We sought the strain along [100] under uniaxial stress at which the uniaxial stress of LiCoF4 (P2_1/c) reached 1.06 GPa to within 0.10 GPa, using PBE calculations in VASP. Only the settings -2, -1, +1 and +2 % were accessible to the calculations.

At -2 %, the first result was -1.19 GPa.

So far the value had been too low. As more stretching needs more tensile stress, the search continued at +1 %, where the result was 0.53 GPa.

A straight line through the last two runs reached the target at about +1.9 %. The nearest available setting was +2 %, which gave 1.07 GPa.

This was within the tolerance, and the search ended after three runs.